**Setting strain along [110] under uniaxial stress so that InP (zinc blende) has the wanted minimum direct gap**

This search concerns InP (zinc blende): which strain along [110] under uniaxial stress gives a minimum direct gap of 1.20 eV, within 0.01 eV? Each run is an HSE06 calculation in VASP. Structural relaxation was done beforehand, with PBE. The settings available for the runs are -3, -2, -1 and 0 %, and no others.

First setting: 0 %. Result: 1.22 eV.

The value from the first run, made at the extreme setting, is too high. With only one direction left, we take -1 % next. The result is 1.20 eV.

This meets the target of 1.20 eV within the tolerance. The search is complete.